We want to find the pressure at which SiS2 (P2_1/c) has a minimum direct gap of 5.586 eV, to within 0.070 eV. The calculations are done with r2SCAN50 in the unnamed code. Before these calculations, all structures were relaxed with HSE06+D3. In this protocol, the allowed settings are fixed to 0, 2, 4 and 8 GPa. Intermediate settings cannot be run.

We begin with 4 GPa, which yields 6.183 eV. Too high. To learn the direction, we make a second run at 0 GPa, which yields 7.078 eV. A straight line through the two latest points gives about 6.7 GPa. We run the nearest available setting, 8 GPa, and get 5.586 eV. Since this value is within the tolerance, we stop here, after three runs.